Crystals that contain indium screened for a given formation energy

The formation energy was to come to -1.848 eV/atom, within 0.090 eV/atom, for one of 17 crystals that contain indium. The candidates were calculated singly with MACE-MPA-0 in MACE 0.3.16. Earlier calculations had already given the volume per atom of every candidate. These values are listed below.

```
candidate,structure,volume per atom (Å³)
InCuO,Cmme,17.7
Al3Ga4InP8,Pm,21.5
AlInCdO4,Imma,12.5
Al3InAs4,I4/mmm,19.8
Ba2In2O5,Ima2,17.8
ScIn3Fe2S8,R-3m,21.5
InPb2,I4/mmm,30.3
Al4In2Sb3As3,Cm,28.2
In4SbP2N,R3m,25.8
In2Ge2O7,C2/m,13.5
GaInSbP,Pmm2,28.0
In3Ag3SnSb,Pmm2,24.3
InAgAuPd3,P3m1,17.1
AlGaIn2O6,R3,11.2
AlInSe3,C2/m,25.2
ScAl2InCd2O8,Pm,12.4
In5P3N2,R3m,21.9
```

Among crystals that contain indium, earlier results had shown that the formation energy was mostly higher where the volume per atom was larger. The candidates were picked with this in mind.

The calculation for Al4In2Sb3As3, taken first, gave -0.242 eV/atom. The value was above the target. A smaller volume per atom was needed, and InCuO, at 17.7 Å³, gave -0.541 eV/atom. The result was too high. Next came ScAl2InCd2O8, with a smaller volume per atom of 12.4 Å³, which gave -2.372 eV/atom. By a straight line through the last two points, the target lay at a volume per atom of about 13.9 Å³. Among the remaining candidates In2Ge2O7 was nearest (13.5 Å³) and gave -1.792 eV/atom. This crystal met the target within the tolerance, so the search ended here.